**Picking from crystals of space group I4_1md that contain germanium the crystal closest to a target density**

We look among 11 crystals of space group I4_1md that contain germanium for one whose density is 9.8 g/cm³, to within 0.2 g/cm³. Each candidate is calculated separately with SevenNet-l3i5 in SevenNet.

For each candidate we already have the mean atomic mass:

\begin{tabular}{lr}
\hline
candidate & mean atomic mass (u) \\
\hline
LaPtGe & 135.5 \\
YAlGe & 62.8 \\
HfGeO4 & 52.5 \\
GeSnO4 & 42.6 \\
LaIrGe & 134.6 \\
SmAlGe & 83.3 \\
NdAlGe & 81.3 \\
SiGeO4 & 27.5 \\
LaAlGe & 79.5 \\
CeAlGe & 79.9 \\
LaGaGe & 93.8 \\
\hline
\end{tabular}

In earlier results for crystals of space group I4_1md that contain germanium, mean atomic mass and density mostly rise together: a higher mean atomic mass, a higher density. That tells us where to look.

The first crystal calculated is LaGaGe. Result: 6.6 g/cm³. The value falls short. A higher mean atomic mass should help, so LaPtGe, at 135.5 u. It gives 9.6 g/cm³. So this is the crystal we were looking for.